## Transverse speed of sound across crystals of space group Pmm2 that contain tin and choice of a crystal with the wanted value

Among 14 crystals of space group Pmm2 that contain tin, one with a transverse speed of sound of 1.809 km/s to within 0.050 km/s was sought. Candidates were calculated one at a time with PET-OMat-S in UPET.

Already available for all candidates is the mean atomic mass, as listed here.

| candidate | mean atomic mass (u) |
|---|---|
| Ag5AuSn2 | 121.72 |
| Ni2Cu3AgSn2 | 81.66 |
| NiCuAgSn | 87.20 |
| Co3Ni3Sn2 | 73.79 |
| Ni5PdSn2 | 79.66 |
| InAg6Sn | 110.09 |
| Ni3Pd3Sn2 | 91.59 |
| Cu12Sn3Sb | 77.53 |
| Si5Sn3 | 62.07 |
| NiCu2Ag3Sn2 | 93.35 |
| In3Cu4Sn | 89.67 |
| Si2SnC | 46.72 |
| Co3Ag3Sn2 | 92.23 |
| Si3Sn4C | 71.39 |

The choice of candidates was guided by earlier results for crystals of space group Pmm2 that contain tin, in which those with a higher mean atomic mass mostly show a lower transverse speed of sound. The search opens with Ni5PdSn2, whose transverse speed of sound comes out at 2.287 km/s. As the value is above the target, NiCu2Ag3Sn2 is chosen next for its higher mean atomic mass of 93.35 u, and it gives 1.634 km/s. The linear estimate based on the last two results is a mean atomic mass of about 89.68 u. Of the candidates not yet calculated, In3Cu4Sn (89.67 u) lies nearest and yields 1.820 km/s. This crystal is therefore the one sought, and the search ends here.